To find the biaxial strain in the (11-20) plane that brings the minimum direct gap of Al2AsP (R3m) to 2.21 eV (within 0.01 eV), I ran a series of PBE+D3(BJ) calculations in GPAW. I can only run the calculations at -3.6, -2.4, -1.2 and 0 %, so the answer has to come from one of those settings.

First I tried 0 %. That gives 2.23 eV.

With the first run placed at one end of the range of settings and its result too high, all remaining candidates lie on a single side. Among them, -1.2 % comes next, and it gives 2.17 eV.

So the search ends without a match. The neighbours -1.2 % and 0 % straddle 2.21 eV, and neither is close enough. I would report 0 %, which gave 2.23 eV, and note that a linear estimate places the target near -0.4 %.